**Selecting among crystals of space group I-4 by elastic constant C44**

Which of 10 crystals of space group I-4 has an elastic constant C44 of 41 GPa, within 4 GPa? The elastic constant C44 is calculated for one candidate at a time with MACE-MPA-0 in MACE. The table below lists the volume per atom of each candidate, as known from earlier calculations.

```
candidate    volume per atom (Å³)
AlGa4N5                     11.47
AlCdCuHgSe4                 26.09
AlGa4Sb5                    29.82
Zn4BeSe5                    22.37
LiAgB2O4                     8.86
CaCu2SnSe4                  26.55
AlGa4As5                    23.58
Ta5Nb5Si6                   15.98
AlGa4P5                     20.87
Mg4SiGeO8                   12.15
```

Among crystals of space group I-4, a larger volume per atom has in earlier results mostly gone together with a lower elastic constant C44. The search draws on this tendency. The first candidate is LiAgB2O4. Its elastic constant C44 comes out as 71 GPa. The result exceeds the target. We therefore turn to Mg4SiGeO8, whose volume per atom of 12.15 Å³ is larger. Its value is 64 GPa. A straight line through the last two results puts the target at a volume per atom of about 22.96 Å³. Among the remaining candidates, Zn4BeSe5 comes nearest with 22.37 Å³, and it gives 41 GPa. This lies within the tolerance. This crystal is the one that was sought.